Target: change in volume per atom of Cd2SeS (P4/mmm) equal to -3.05 % within 0.40 %, varying pressure. Method LDA, code Quantum ESPRESSO. Only 2, 4, 6 and 8 GPa can be run, and nothing in between.

I began at 6 GPa and got -5.91 %. Too low. With a single point the direction is unknown, so a second run at 2 GPa: -2.17 %.

Between 2 GPa and 6 GPa the value crosses the target, so 4 GPa comes next. It gives -4.16 %. Neither 2 GPa nor 4 GPa gets within the tolerance, although the two are neighbours and their results enclose -3.05 %. Closest: 2 GPa (-2.17 %). If the value varied linearly between them, the target would be reached at about 2.9 GPa.